Target for BNO2 (single layer): a minimum optical phonon frequency of 201.53 cm⁻¹, within 0.50 cm⁻¹. I change the strain along the line at right angles to a shortest lattice vector under uniaxial stress and calculate each setting with PBEsol in VASP 6.6.1. My runs have to be done at one of -1, -0.5, 0, +0.5 and +1 %.

Starting at -1 %, I get 211.13 cm⁻¹.

My starting point was already at the end of the range, and the result there was too high. That leaves only one direction to go, so the next run was 0 %, which gave 207.14 cm⁻¹.

By a straight line through the last two results, the target lies at about +1.41 %. I ran the nearest setting, +1 %, and got 201.26 cm⁻¹.

Close enough to 201.53 cm⁻¹. Search done.